Searching crystals that contain selenium for a target minimum direct gap

The aim is to find, among 10 crystals that contain selenium, one with a minimum direct gap of 1.334 eV to within 0.080 eV. Each candidate was calculated in turn with r2SCAN+D3(BJ) in VASP. For each candidate, the mean nearest-neighbour distance from earlier calculations is as follows:

| candidate | mean nearest-neighbour distance (Å) |
|---|---|
| Ga2In4TeSe5 (Cm) | 2.58 |
| RuSe2 (Pa-3) | 2.47 |
| Al8Se5S3 (P3m1) | 2.39 |
| WMoTeSe3 (C2/m) | 2.56 |
| MgZnSe2 (P3m1) | 2.47 |
| Bi2Te2Se (Cm) | 2.89 |
| Mo2Se3S (P2/m) | 2.46 |
| LiNbSe2O7 (Cmcm) | 1.80 |
| Cd4Te3Se (Pmm2) | 2.74 |
| Pt2Sn2SeS7 (Cm) | 2.45 |

The choice is guided by earlier results for crystals that contain selenium: in these, a larger mean nearest-neighbour distance usually comes with a smaller minimum direct gap.

First up is RuSe2: its minimum direct gap comes out at 0.798 eV.

The result is below the target, so we moved to Al8Se5S3, whose mean nearest-neighbour distance is smaller at 2.39 Å. It gives 2.715 eV.

A linear estimate from the last two points suggests a mean nearest-neighbour distance near 2.45 Å. The closest remaining candidate is Pt2Sn2SeS7, at 2.45 Å, giving 1.610 eV.

Too high. A larger mean nearest-neighbour distance should help, so Mo2Se3S (2.46 Å) comes next, giving 1.383 eV.

This crystal matches the target of 1.334 eV, and the search stops.